The task is set for HfGeO4 (P-42_1m). At which biaxial strain in the (001) plane does its density come to 7.766 g/cm³, within 0.020 g/cm³? Calculations with PBEsol in VASP are used to answer this. Calculations can be carried out at -1.2, 0, +1.2 and +2.4 %, and at no other settings.

At 0 %, a first value of 8.018 g/cm³ is obtained. +2.4 % is chosen next. The reason is that the current value is too high and stretching a crystal usually lowers its density. The run at +2.4 % gives 7.758 g/cm³. This lies within the tolerance of the target. The search is finished after two runs.